The question for LiZnN (half-Heusler) is at which pressure its lattice parameter a reaches 4.866 Å, within 0.008 Å. We answer it with PET-MAD-S 1.6 calculations in UPET. The setup allows runs at 0, 5, 10 and 15 GPa only, and nothing in between.

The search begins at 5 GPa, with a result of 4.810 Å. Our current value was too low. Physics helps here: pressure usually shortens the lattice parameters. That fixes the side of the next setting, 0 GPa, and the run there gave 4.871 Å. That meets the target of 4.866 Å within the tolerance, which ends the search after two runs. Interpolated between the calculated points, the value 4.866 Å is reached at roughly 0.41 GPa.